Search for the pressure that brings the density of Mn2CoNi (Pmmm) to 9.04 g/cm³, within 0.02 g/cm³, using PET-OMat-S calculations in UPET 0.3.1. The available settings are 0, 4, 8 and 12 GPa. No runs are possible between or beyond them.

Began at 8 GPa and got 9.19 g/cm³. The result is too high, and pressure raises the density. Moved to 4 GPa accordingly, which gives 9.05 g/cm³. Inside the tolerance, so search finished. Total: two runs.